At which strain along [100] under uniaxial stress does MgF2 (rutile) attain a maximum zone-centre phonon frequency without LO shift of 475.95 cm⁻¹, to within 0.60 cm⁻¹? This was determined from SevenNet-0 calculations performed with SevenNet. Calculations are available only at the following settings: -4.5, -3, -1.5 and 0 %.

The search started at 0 % with a result of 466.90 cm⁻¹.
A value below the target at the limiting setting restricted the search to the settings on the opposite side. Accordingly, −1.5 % was chosen for the second run, and it gave 471.28 cm⁻¹.
A linear estimate from the last two results places the target near −3.1 %. At the closest available setting, −3 %, we obtain 475.54 cm⁻¹.
This lies within the tolerance of the target value, and the search therefore stops here.